Search among crystals that contain antimony for a crystal with a given effective electron mass

To find an effective electron mass of 0.10 mₑ within 0.01 mₑ among 14 crystals that contain antimony, candidates are calculated one at a time with r2SCAN in VASP. The table lists the minimum direct gap of each candidate from previous calculations.

| candidate | minimum direct gap (eV) |
|---|---|
| Al8In2Sb5P5 (Cm) | 0.747 |
| AlB2SbP2 (P3m1) | 0.777 |
| LiTl2SbI6 (Fm-3m) | 2.427 |
| Li2AgSbBr6 (Fm-3m) | 2.199 |
| AlInSbP (P3m1) | 0.430 |
| Al5SbAs2P2 (R3m) | 1.181 |
| Al5SbAs2P2 (Imm2) | 1.348 |
| Mg6Sb3As (R-3m) | 0.644 |
| Al4InSb4P (I-4) | 1.799 |
| Sr6Li2SbAsO12 (R-3) | 4.099 |
| Al3Sb2As (Imm2) | 1.433 |
| Cs2NaSbCl6 (Fm-3m) | 3.566 |
| BiSbO3 (R-3) | 2.941 |
| Cd4Sb6ICl (C2) | 1.447 |

The choice uses the trend found earlier for crystals that contain antimony: a larger minimum direct gap mostly comes with a larger effective electron mass.

1. First, AlB2SbP2 is calculated, giving 0.36 mₑ.
2. A smaller minimum direct gap should lower the result, so Mg6Sb3As (0.644 eV) is calculated next, giving 0.26 mₑ.
3. The value exceeds the target, so AlInSbP, with a smaller minimum direct gap of 0.430 eV, comes next and gives 0.10 mₑ.

This crystal matches the target of 0.10 mₑ within tolerance and is the one sought, found after three runs.